# A search among crystals of space group P3m1 for a chosen volume per atom

In this section I look among 13 crystals of space group P3m1 for one whose volume per atom is 15.0 Å³, to within 0.6 Å³. Each candidate was calculated in turn with PBEsol, using VASP.

The following table shows the mean atomic mass for each candidate, known in advance.

| candidate | mean atomic mass (u) |
|---|---|
| Zr3HfNb2N6 | 60.2 |
| RhIr2Mo | 145.8 |
| BaSrHgBi2 | 168.7 |
| AlIn3PN3 | 55.6 |
| Al6NiPt3 | 80.6 |
| Zn2PBr | 60.4 |
| Zn2Cd2Te2SeS | 90.2 |
| GaIn5As6 | 91.1 |
| Ti4WCN4 | 44.3 |
| Cd2SO | 68.2 |
| Co4NiRh | 66.2 |
| CoNi2Pd | 70.7 |
| Ti3Al2W3C4 | 66.4 |

To choose among the candidates, I rely on a trend seen in earlier results for crystals of space group P3m1: where the mean atomic mass is higher, the volume per atom is mostly larger as well. The search starts with Ti3Al2W3C4. Its volume per atom is 12.2 Å³. The result is below the target. Moving to a higher mean atomic mass, I took CoNi2Pd, at 70.7 u, which gives 11.7 Å³. Contrary to expectation, CoNi2Pd moves the result away from the target. The mean atomic mass is thus only a partial guide, but I keep to the search. As the value is too low, I went on to Al6NiPt3, whose mean atomic mass of 80.6 u is higher. The calculation gives 15.3 Å³. That matches the target of 15.0 Å³, and the search among the crystals is complete.